At which biaxial strain in the (001) plane does the strain normal to the plane of SiGe3 (P-4m2) reach 1.46 %, within 0.30 %? I ran MACE-MPA-0 calculations in MACE to find out. The settings we could run are -3, -1.5, +1.5 and +3 %. Nothing in between was computed.

Run 1 at -3 % comes out at 3.04 %. The value so far is too high. Since a crystal that is stretched in a plane usually gets thinner across it, the next run goes to +1.5 %, which gives -1.44 %. The last two runs, joined by a straight line, hit the target at roughly -1.4 %. -1.5 % is the nearest setting I can use, and it gives 1.46 %. That meets the target of 1.46 % within the tolerance. The search is finished.